We determine, with PET-MAD-S 1.6 in UPET, the strain along [001] under uniaxial stress at which NiPd2IrGe2 (P-4m2) attains a mean nearest-neighbour distance of 2.4255 Å to within 0.0020 Å. The accessible settings are restricted to -1.6, -0.8, 0, +0.8 and +1.6 %.

A first calculation at 0 % yields 2.4161 Å. Because stretching a crystal usually moves its atoms apart, a value that is too low points to +1.6 %. It gives 2.4347 Å. A linear estimate from the last two runs points to about +0.81 %. We run the nearest setting, +0.8 %, and obtain 2.4256 Å. The result lies within tolerance, so the search stops after three runs.